The aim is to find the share of Si replaced by Ge at which CoSi (P2_13) has a density of 9.0 g/cm³, to within 0.1 g/cm³. Calculations were carried out with r2SCAN in the unnamed plane-wave code. Only the following settings can be computed: 0, 25, 50, 75 and 100 %.

The value obtained at 50 %, the starting point, is 8.1 g/cm³.
This is below the target. Since a single run does not show which direction to take, a second run is made at 75 %, giving 8.6 g/cm³.
The last two runs, joined by a straight line, point to approximately 95 %. At 100 %, the closest available setting, the value is 9.1 g/cm³.
This agrees with the target of 9.0 g/cm³ within the tolerance, and the search ends after three runs.